The target is a density of 8.1 g/cm³, with a tolerance of 0.3 g/cm³, and the candidates are 12 crystals of space group P4mm. Their density is calculated individually with PBEsol in VASP. The candidates are listed below with their mean atomic mass, which is known beforehand.

| candidate | mean atomic mass (u) |
|---|---|
| NiPd | 82.56 |
| TiTaNb2Cu4 | 83.60 |
| CoNi3Pt4 | 126.92 |
| CaTl2Si2 | 101.00 |
| MnCdFePb | 107.60 |
| TaAl3Ag2 | 79.61 |
| Ti2CuAg | 66.79 |
| In2Fe2SeC | 72.05 |
| AlCoCuW | 83.33 |
| NaLaTiSnO6 | 42.45 |
| MnFeCo3Ni3 | 57.96 |
| TiAlPtW | 113.44 |

Earlier results for crystals of space group P4mm show that those with a higher mean atomic mass mostly have a higher density. This guides the choice of the next candidate.

The first calculation, for Ti2CuAg, yields a density of 7.3 g/cm³. The result falls short of the target. The next candidate is therefore In2Fe2SeC, whose mean atomic mass is higher at 72.05 u. Its result is 6.9 g/cm³. The result for In2Fe2SeC moved away from the target, contrary to the rule of thumb, so the mean atomic mass alone does not determine the outcome. The search continues. Since the value is too low, the search moves to a higher mean atomic mass and takes NiPd (82.56 u), which yields 10.9 g/cm³. A straight line through the last two results places the target at a mean atomic mass of about 75.20 u. Of the remaining candidates, TaAl3Ag2 comes nearest (79.61 u), and it gives 8.1 g/cm³. Since this crystal matches the target of 8.1 g/cm³, the search concludes with it.